## Which of the crystals of four elements has the required formation energy

The task is to find which of 10 crystals of four elements has a formation energy of -1.8768 eV/atom, within 0.0900 eV/atom. The formation energy is computed with PBEsol in VASP, one candidate at a time. For each candidate we already have the mean nearest-neighbour distance from previous calculations, as listed here:

| candidate | mean nearest-neighbour distance (Å) |
|---|---|
| AlAgMo2O8 (P2/c) | 1.8525 |
| La4Se3SO2 (Pmc2_1) | 2.5869 |
| Cs2KLiCl4 (P4mm) | 2.8285 |
| KLaZr2O6 (Pmm2) | 2.1774 |
| LaZn2SnAs (P4/nmm) | 2.7189 |
| Mg6SbPN2 (P4/mmm) | 2.2820 |
| La2TiRuO6 (P4/mmm) | 2.0907 |
| Sb2PIO (P4/nmm) | 2.5812 |
| RbSr2AsBr2 (P-6m2) | 3.2143 |
| AgPdPt4Sn2 (R3m) | 2.7386 |

Among crystals of four elements, a larger mean nearest-neighbour distance has mostly gone with a higher formation energy in earlier results, and this guides which candidate to try next. First up is RbSr2AsBr2, with a calculated formation energy of -1.6165 eV/atom. That is above the target, so the next candidate should have a smaller mean nearest-neighbour distance: Cs2KLiCl4, whose mean nearest-neighbour distance is 2.8285 Å. It gives -1.9195 eV/atom. That result is within the tolerance, so this crystal is the one sought.